### Pressure as a means of setting the lattice parameter a of GaN (wurtzite)

The question taken up next concerns GaN (wurtzite): which pressure gives it a lattice parameter a of 3.1835 Å, to within 0.0030 Å? It is settled by calculations with PET-OMat-S in UPET. Calculations are available at 0, 2.5, 5 and 7.5 GPa and at no other settings.

At 0 GPa, the starting point, the result is 3.2188 Å. The value so far is too high. Since pressure usually shortens the lattice parameters, the next setting is 5 GPa, which gives 3.1888 Å. That step was in the right direction, though too short. Going on to 7.5 GPa gives 3.1745 Å. The neighbouring settings 5 GPa and 7.5 GPa bracket the target of 3.1835 Å, yet neither result lies within the tolerance. The closer of the two is 5 GPa, with 3.1888 Å. A straight line between the two results reaches the target at about 5.9 GPa.